The question here is at which strain along [0001] under uniaxial stress the transverse strain of Cu (hcp) comes to -0.397 %, to within 0.040 %. Calculations with PET-MAD-S 1.6 in UPET 0.3.1 are used to find it. We are restricted here to a fixed set of settings, namely -1.6, -0.8, +0.8 and +1.6 %.

At +0.8 %, the first calculation yields -0.192 %.

The result is too high. Physics helps with the next choice here: a crystal that is stretched in one direction usually shrinks across it. Following this, we move to +1.6 %, which gives -0.377 %.

The result is within the tolerance of the target value, so no further runs are needed. In total the search took two runs.